For CaF2 (fluorite), we look for the share of Ca replaced by Ba that gives a gap between filled and empty levels of 6.768 eV within 0.040 eV. The gap between filled and empty levels is calculated with PBEsol, using CP2K 2026.2. The structures used here are not relaxed with the same method. They were relaxed earlier with HSE06. Only the following settings can be used in a run: 0, 6.25, 12.5 and 25 %.

Starting at 25 %, the calculation gives 6.346 eV.

The result of the first run, made at the edge of the range of settings, was below the target. This leaves settings on one side only. Of these, 6.25 % is run next, with the result 6.978 eV.

A straight line through the last two runs reaches the target at about 12.5 %. The nearest available setting is 12.5 %, and it gives 6.766 eV.

This lies within the tolerance around the target, and the search is complete after three runs.

All runs from this section are collected in the following table, in the order they were carried out.

\begin{tabular}{lr}
\hline
share replaced (\%) & gap between filled and empty levels (eV) \\
\hline
25 & 6.346 \\
6.25 & 6.978 \\
12.5 & 6.766 \\
\hline
\end{tabular}